## Among crystals of space group P4/mmm, a crystal with the wanted formation energy

One candidate at a time, r2SCAN calculations in VASP 6.6.1 give the formation energy of 13 crystals of space group P4/mmm, with the aim of reaching −0.6026 eV/atom within 0.1000 eV/atom.

Earlier calculations provide the mean nearest-neighbour distance for every candidate, as listed in the table.

| candidate | mean nearest-neighbour distance (Å) |
|---|---|
| BaSr2Ti3O9 | 2.12 |
| Pb4TeSe2S | 3.03 |
| PbSb | 3.13 |
| Nb2AgRu | 2.76 |
| Cd2Sn2TeSe3 | 2.96 |
| CrWO6 | 1.84 |
| HfSiO4 | 2.05 |
| BaSrZrHfO6 | 2.24 |
| Ga2Cu | 2.51 |
| NaAgCl2 | 2.77 |
| SrCaHf2O6 | 2.21 |
| Ti2Pb2O5 | 2.14 |
| YTi2S4I | 2.47 |

The search is guided by earlier results for crystals of space group P4/mmm, in which those with a larger mean nearest-neighbour distance mostly also have a higher formation energy.

1. SrCaHf2O6 is calculated first. Its formation energy is −3.6541 eV/atom.
2. The result lies below the target. The next candidate therefore has a larger mean nearest-neighbour distance: Pb4TeSe2S, at 3.03 Å, which gives −0.6062 eV/atom.

The search ends here, as this crystal is the one that was looked for.